Out of 9 crystals that contain silicon, I looked for one with an effective hole mass of 0.26 mₑ, within 0.05 mₑ. Each candidate was calculated in turn using SCAN in VASP. The geometries come from an earlier relaxation with PBE.

The band gap of each candidate is already known from earlier calculations and is listed in the table below.

| candidate | structure | band gap (eV) |
|---|---|---|
| ZrSi2GeO8 | P2/m | 1.93 |
| Si4GeC5 | R3m | 1.53 |
| SnSiO4 | I4_1md | 2.77 |
| Si2GeSnO8 | Cmmm | 2.79 |
| Zr2HfSi3C6 | P31m | 1.17 |
| HfSiO4 | I4_1md | 3.74 |
| ZnSiN2 | P3m1 | 0.94 |
| Si3Ge | Cm | 0.54 |
| HfSi2GeO8 | P2/m | 2.41 |

For crystals that contain silicon, earlier results suggest that a larger band gap usually goes with a larger effective hole mass. This trend helped to decide which candidate to try next.

The first candidate is Si4GeC5, and its effective hole mass comes out as 0.49 mₑ. Since the result is too high, I moved to Zr2HfSi3C6, whose band gap is smaller at 1.17 eV, and this gives 0.43 mₑ. The value is above the target, so the next candidate has a smaller band gap. This is ZnSiN2 (0.94 eV), which gives 0.67 mₑ. This is further from the target than before, despite the band gap of ZnSiN2, so the band gap alone cannot guide the search. I carried on nonetheless. Since the result is too high, I moved to Si3Ge, whose band gap is smaller at 0.54 eV, and this gives 0.28 mₑ. As this falls within the tolerance, this crystal is the one sought, and no further crystals were examined.